Among 11 crystals with the rock-salt structure, one is sought whose density lies within 0.3 g/cm³ of 15.6 g/cm³. The density is obtained candidate by candidate from PBE calculations in the unnamed plane-wave code. The following table gives the known mean atomic mass of every candidate.

| candidate | mean atomic mass (u) |
|---|---|
| RhGe | 87.77 |
| BaH | 69.17 |
| PbB | 109.00 |
| MgGe | 48.47 |
| MgS | 28.18 |
| TaW | 182.39 |
| LiH | 3.97 |
| MgO | 20.15 |
| InSb | 118.29 |
| MgSe | 51.64 |
| SiB | 19.45 |

For crystals with the rock-salt structure, earlier calculations indicate that the density is mostly higher where the mean atomic mass is higher. The selection of candidates follows this trend.

The first candidate is MgSe, with a density of 4.1 g/cm³.

With the result below the target, TaW follows, having a mean atomic mass of 182.39 u, which is higher. Its result is 15.6 g/cm³.

With the target of 15.6 g/cm³ met within the tolerance, the search ends here, after two runs, with this crystal.